## Target work function among films with (100) faces that contain oxygen

Here I try to find, out of 16 films with (100) faces that contain oxygen, one whose work function is 3.1 eV within 0.1 eV. Each candidate is calculated separately with r2SCAN in the unnamed code.

The table gives the mean nearest-neighbour distance of each candidate, taken from earlier calculations.

```
candidate          crystal structure                    film  mean nearest-neighbour distance (Å)
RuWO4(100)                      Cmmm                  10.2 Å                               1.9143
Sr2Fe2Se2OF2(100)             I4/mmm                   8.0 Å                               2.2990
CaRuO3(100)                     Pnma                  11.1 Å                               2.0160
CaCu2O3(100)                    Pmmn                   6.1 Å                               1.9128
Co3Pd2PtO6(100)                    –  13 Å, O at the surface                               1.8636
Li2VO2F(100)                    C2/m                   8.8 Å                               1.9146
NiAsO4(100)                   I4_1md                   9.3 Å                               1.8051
Y2BiO2(100)                   I4/mmm                   5.8 Å                               2.3446
TiIrO4(100)                     Cmmm                   9.6 Å                               1.9190
LaInO(100)                    P4/nmm                   6.1 Å                               2.5412
Sr2FeCuSO3(100)               P4/nmm                   9.6 Å                               2.1494
TaMoO4(100)                     Cmmm                   3.5 Å                               1.9529
TaNbVWO8(100)                   Imm2                  10.0 Å                               1.9078
Sr2Ca2BiSbO(100)                I4mm                   7.1 Å                               2.7375
Sr2Cu3O5(100)                   Cmmm                   5.8 Å                               1.9994
LiTiO2(100)                 I4_1/amd                  10.2 Å                               1.9825
```

My choice was guided by earlier results for films with (100) faces that contain oxygen. In these, a larger mean nearest-neighbour distance mostly comes with a smaller work function.

For TiIrO4(100), the first candidate, I get 6.0 eV. The result is too high. I move to a larger mean nearest-neighbour distance and try Y2BiO2(100) (2.3446 Å), which gives 3.1 eV. It matches the target of 3.1 eV, so the search ends with this crystal.